# Finding the biaxial strain in the (001) plane that sets the minimum direct gap of GaP (zinc blende)

Question: at which biaxial strain in the (001) plane does the minimum direct gap of GaP (zinc blende) reach 1.35 eV, within 0.02 eV? We answer this with PBE calculations in CP2K 2026.2. The list of possible settings is fixed: 0, +0.8, +1.6 and +2.4 %. Runs at other settings are not possible.

We start at 0 %. The result is 1.47 eV.
Run one sat at the edge of the available settings. The value it gave was too high. So the search can only move one way from here. Next up is +1.6 %, which gives 1.21 eV.
A straight line through the last two points hits the target near +0.74 %. Running at +0.8 %, the closest setting, gives 1.34 eV.
That is close enough to 1.35 eV. We stop after three runs.